Here we're looking for the biaxial strain in the (0001) plane that gives CdPbSe2 (R-3m) a minimum direct gap of 0.982 eV, within 0.010 eV. The calculations are done with r2SCAN in the unnamed plane-wave code. We can only run it at -1.5, 0, +1.5 and +3 %, so those are the settings to pick from.

We start at -1.5 % and get 1.072 eV.

Too high on the first try, and that was at the end of the range, so there is nothing further in that direction. We go to +1.5 %, which comes out at 0.889 eV.

From a straight line through the last two runs, the target should be around 0.0 %. We run at 0 %, the nearest available setting, and get 0.978 eV.

So we're within the tolerance, and that ends the search.